**Searching crystals with the rock-salt structure for a target maximum zone-centre phonon frequency without LO shift**

Using PBE in VASP, we calculate the maximum zone-centre phonon frequency without LO shift of 14 crystals with the rock-salt structure one after the other until one of them comes within 5 cm⁻¹ of 125 cm⁻¹.

Earlier calculations provide the volume per atom of every candidate, as summarized in the following table.

```json
[
  {"candidate": "YbSe", "volume per atom (Å³)": 25.7},
  {"candidate": "YAs", "volume per atom (Å³)": 24.7},
  {"candidate": "TbN", "volume per atom (Å³)": 14.8},
  {"candidate": "MnSe", "volume per atom (Å³)": 19.5},
  {"candidate": "YBi", "volume per atom (Å³)": 31.7},
  {"candidate": "YSb", "volume per atom (Å³)": 29.9},
  {"candidate": "AlP", "volume per atom (Å³)": 16.3},
  {"candidate": "CdTe", "volume per atom (Å³)": 28.8},
  {"candidate": "KCl", "volume per atom (Å³)": 32.5},
  {"candidate": "SmO", "volume per atom (Å³)": 16.0},
  {"candidate": "YP", "volume per atom (Å³)": 22.8},
  {"candidate": "SiPb", "volume per atom (Å³)": 25.2},
  {"candidate": "ErSb", "volume per atom (Å³)": 30.4},
  {"candidate": "LuSe", "volume per atom (Å³)": 22.3}
]
```

In crystals with the rock-salt structure, as earlier results show, the maximum zone-centre phonon frequency without LO shift mostly decreases as the volume per atom becomes larger. This served as our guide in the search.

First we calculate YBi and obtain 138 cm⁻¹.

To bring the value down, we take KCl, which has a larger volume per atom (32.5 Å³). This gives 126 cm⁻¹.

This crystal therefore meets the requirement, which completes the search after two runs.